Question: which of 15 crystals of three elements has a minimum direct gap of 1.45 eV, within 0.10 eV? The minimum direct gap is calculated with LDA in CP2K, one candidate at a time. The calculations used structures previously relaxed with rev-vdW-DF2.

Each candidate is listed with its mean atomic mass, which is already known.

| candidate | mean atomic mass (u) |
|---|---|
| MoTeSe (P3m1) | 101 |
| ScBN2 (Pmm2) | 21 |
| MoTeSe (P6_3mc) | 101 |
| Pb2TeSe (C2/m) | 155 |
| AlB5N6 (Amm2) | 14 |
| AlBN2 (Pmmn) | 16 |
| Sc2Ge2Te5 (P-3m1) | 97 |
| ScB2N3 (Cmcm) | 18 |
| AlB2N3 (Amm2) | 15 |
| AlB3N4 (P-6m2) | 14 |
| MgCdS2 (P-6m2) | 50 |
| ZnGeO2 (P4/nmm) | 43 |
| GeSn3O4 (Cm) | 62 |
| MgSnO2 (P4/nmm) | 44 |
| MgGeO2 (P4/nmm) | 32 |

In earlier results for crystals of three elements, mean atomic mass and minimum direct gap mostly move in opposite directions, with a higher mean atomic mass corresponding to a smaller minimum direct gap. Candidates are chosen accordingly. Run 1: AlBN2, minimum direct gap 3.70 eV. The result is too high. MoTeSe (P3m1), with a higher mean atomic mass of 101 u, follows and gives 0.30 eV. A straight line through the last two results puts the target at a mean atomic mass of about 72 u. Of the remaining candidates, GeSn3O4 comes nearest (62 u). It gives 1.59 eV. Since the result exceeds the target, the search turns to Sc2Ge2Te5, whose mean atomic mass is higher, at 97 u. Its result is 0.75 eV. Search ended without a match. From the results obtained and the search rule, the wanted crystal should have a mean atomic mass between 62 u and 97 u. No untried candidate falls in this interval. Closest result: GeSn3O4, with 1.59 eV.